Which of 12 crystals that contain aluminium has a band gap of 3.5 eV, within 0.2 eV? The band gap is calculated with PBE0@PBE in GPAW 26.7.0, one candidate at a time. The geometries used here were relaxed with PBEsol in an earlier step.

The candidates and their known mean atomic masses:

| candidate | structure | mean atomic mass (u) |
|---|---|---|
| BaAlGaH2O3 | P-62c | 35.51 |
| TaAlSn2O6 | P4/mmm | 54.13 |
| Al3InO6 | C2/m | 29.18 |
| Al4BSb5 | Imm2 | 72.75 |
| Al2GaInS6 | P-3m1 | 43.09 |
| Al2Se3 | R-3c | 58.18 |
| Li3AlGa2O6 | C2/m | 23.60 |
| Al2InBN4 | Cm | 29.45 |
| Al2GeSnO6 | R3 | 34.13 |
| AlGa2N3 | I-4m2 | 34.74 |
| InAlSb2 | Cm | 96.33 |
| AlGaInN3 | Cc | 42.26 |

Within crystals that contain aluminium, earlier results indicate that the band gap is mostly smaller where the mean atomic mass is higher. This guides which candidate comes next.

The first run, on Al2GeSnO6, yields 3.2 eV. The value falls short of the target, which points to a lower mean atomic mass. Al2InBN4, with 29.45 u, gives 3.7 eV. This crystal fits the target, and no further candidates are needed.